**Which of the crystals that contain germanium reaches a wanted band gap**

Among 16 crystals that contain germanium, I search for a band gap of 2.4 eV within 0.2 eV, using r2SCAN+D3(BJ) in VASP for one candidate after another. The geometries used here had been relaxed with PBEsol in advance. I already have the mean atomic mass for every candidate, as listed here.

```
candidate,structure,mean atomic mass (u)
SiGe2SnO8,Imm2,35
Si2GeSnO8,Imm2,31
GeO2,C2,35
SiGeSn2,Pmm2,85
SiGeN2O,Cm,29
CsGeBr3,R3m,89
GeO2,P3_121,35
SiGeSnCO8,Imm2,30
Cs2GeSnBr6,P4/mmm,94
Ge2SeS3,C2,53
SiGeO4,Pmn2_1,27
Si2GeO6,C2,25
Li4MgZnSiGeO8,Pm,22
ZnGe2SnN4,Cm,48
SiGeO4,P6_3mc,27
Ge5PbC6,P3m1,54
```

In earlier results for crystals that contain germanium, the band gap mostly falls as the mean atomic mass rises, so a higher mean atomic mass points to a smaller band gap. I picked candidates on that basis.

I start with SiGeSn2, whose band gap comes out at 0.0 eV. Since the value is below the target, I choose Ge2SeS3, whose mean atomic mass is lower at 53 u. Its result is 2.4 eV. With this result, the search is complete. This is the crystal I was after.